Reaching a target mean nearest-neighbour distance in TiSnSeS3 (P3m1) by adjusting the biaxial strain in the (0001) plane

We want to find the biaxial strain in the (0001) plane at which TiSnSeS3 (P3m1) has a mean nearest-neighbour distance of 2.532 Å, give or take 0.001 Å. To find it, we run MACE-MPA-0+D3(BJ) calculations in MACE. The available settings are limited to 0, +0.8, +1.6 and +2.4 %.

Starting at 0 %, the result is 2.518 Å.

Our current value is too low, and stretching a crystal usually moves its atoms apart. The search therefore moves to +1.6 %, which gives 2.532 Å. That is within the tolerance, so the search ends here.